# What biaxial strain in the (100) plane brings Si4Ge (Cm) to the wanted in-plane stress

At which biaxial strain in the (100) plane does the in-plane stress of Si4Ge (Cm) reach 0.97 GPa, within 0.20 GPa? Calculations with Tersoff in LAMMPS 22 Jul 2025 answer this. Calculations can only be carried out at the following settings: -1, -0.5, +0.5 and +1 %.

The first run, at +1 %, gives 1.85 GPa. It is known that more stretching needs more tensile stress. Since the value so far is too high, this points the search toward +0.5 %, and that setting gives 0.94 GPa. That result is close enough to 0.97 GPa, and the search stops after two runs.